Searching crystals of 5 elements for a given effective electron mass

This page records a search among 9 crystals of 5 elements for an effective electron mass of 0.41 mₑ (tolerance 0.02 mₑ). Each candidate was calculated individually with PBE as implemented in SIESTA.

For each candidate, the band gap has already been calculated. These values are collected below.

```
candidate             band gap (eV)
CsYCdTe2Se (Cmcm)              1.58
SrLaTlWO6 (F-43m)              2.19
BaHfTiSnO6 (F-43m)             2.32
Ba4ZrHfTi2O12 (Amm2)           2.35
BiSb3PClO4 (Cm)                0.35
AlGaIn2SeS5 (P1)               0.33
Cs2NaLiH4O4 (Cm)               2.72
Mg5Zn3TeSeS6 (Cm)              1.39
MgTiCdSnO6 (R3)                2.30
```

The selection is guided by earlier results for crystals of 5 elements: in these, a larger band gap mostly goes with a larger effective electron mass. The first candidate is SrLaTlWO6, whose effective electron mass comes out as 0.63 mₑ. To lower the result, a candidate with a smaller band gap is needed. Mg5Zn3TeSeS6, at 1.39 eV, gives 0.20 mₑ. Linear estimate from the last two points: target at a band gap of about 1.78 eV. Closest remaining candidate: CsYCdTe2Se, at 1.58 eV. Result: 0.33 mₑ. The search ends here without a match. Going by the results so far and the rule that guided the search, the wanted crystal should have a band gap between 1.58 eV and 2.19 eV, but none of the untried candidates falls in that range. The closest result was that of CsYCdTe2Se, at 0.33 mₑ.